**Candidates among crystals that contain tungsten for a chosen density of states near the Fermi level**

This entry records a search among 15 crystals that contain tungsten for one with a density of states near the Fermi level of 0.50 states/eV per atom, within 0.03 states/eV per atom. Candidates are calculated one after another with revTPSS, using VASP. All structures used here had previously been relaxed with PBE.

The candidates are listed below with their mean atomic mass, which is already known.

\begin{tabular}{lr}
\hline
candidate & mean atomic mass (u) \\
\hline
HfWSi2 (P4/mmm) & 104.6 \\
HfWSe8 (P422) & 99.4 \\
VWSi (I4mm) & 87.6 \\
WSi2 (I4/mmm) & 80.0 \\
WMoSe6 (P4/mmm) & 94.2 \\
TiWN2 (P4/mmm) & 64.9 \\
HfWS8 (P422) & 61.9 \\
WSiC2 (P3m1) & 59.0 \\
Co3AgW2 (R-3m) & 108.7 \\
WGeO4 (I-4m2) & 53.4 \\
WMoN2 (P-3m1) & 77.0 \\
Co3W3Si2Ge (P-62m) & 95.2 \\
Ni2W3 (P4/mmm) & 133.8 \\
TiNbW2Si4 (Pmm2) & 77.6 \\
W3Mo4 (Fmmm) & 133.6 \\
\hline
\end{tabular}

The choice is guided by earlier results for crystals that contain tungsten: in these, the density of states near the Fermi level is mostly higher where the mean atomic mass is higher.

The first candidate is HfWSi2, with a density of states near the Fermi level of 0.62 states/eV per atom.

Too high, so Co3W3Si2Ge is chosen next for its lower mean atomic mass of 95.2 u. Its result is 0.97 states/eV per atom.

Against expectation, the value for Co3W3Si2Ge is further from the target, so the mean atomic mass is only part of the picture. As the result is too high, the search moves to a lower mean atomic mass, choosing WSiC2 (59.0 u). This gives 0.34 states/eV per atom.

On a linear estimate, the target corresponds to a mean atomic mass near 68.2 u. Among the remaining crystals TiWN2 is closest, at 64.9 u, and its result is 0.52 states/eV per atom.

That matches the target of 0.50 states/eV per atom, and the search stops after four runs.